Which of 11 crystals that contain carbon has a minimum direct gap of 4.48 eV, to within 0.20 eV? We calculate the minimum direct gap with r2SCAN in VASP, one candidate at a time.

For each candidate, the table lists the mean nearest-neighbour distance from earlier calculations.

```
candidate         mean nearest-neighbour distance (Å)
ZrSi2C3 (I-4m2)                                 1.958
Ga4SeC2S (I-4)                                  2.106
CN (Pnnm)                                       1.429
K2PdC2 (P-3m1)                                  2.104
Si3SnC4 (Amm2)                                  1.914
Al4CO4 (Cmc2_1)                                 1.799
Si3CO8 (P3m1)                                   1.497
SiC (Iba2)                                      1.758
HfC (P6_3mc)                                    2.152
SrCN2 (R-3m)                                    1.582
Cd2HgC3N6 (C2/m)                                1.522
```

A useful guide comes from earlier results for crystals that contain carbon. Those with a larger mean nearest-neighbour distance mostly have a smaller minimum direct gap, so we pick candidates with this in mind. The first candidate is Si3CO8, and its minimum direct gap comes out as 5.82 eV. The value lies above the target. Moving to a larger mean nearest-neighbour distance, we calculate SiC, whose mean nearest-neighbour distance is 1.758 Å, and get 2.18 eV. By a straight-line estimate, we want a mean nearest-neighbour distance of about 1.593 Å. The remaining candidate closest to this is SrCN2, at 1.582 Å, and it gives 4.51 eV. This value is within the tolerance, so this crystal is the one we wanted.